Here we search for the pressure at which the mean nearest-neighbour distance of Li2Te (antifluorite) equals 2.764 Å to within 0.006 Å, using r2SCAN+rVV10 in VASP 6.6.1. The workflow supports runs at 0, 1.5, 3 and 4.5 GPa and at no other settings.

Our first run is at 3 GPa and gives 2.727 Å. So far the result is too low. We know that pressure usually brings the atoms closer together, and that points the search toward 1.5 GPa. The run with 1.5 GPa gave 2.765 Å. That falls within the tolerance, which finishes the search after two runs. For reference, interpolation between the runs gives about 1.54 GPa for exactly 2.764 Å.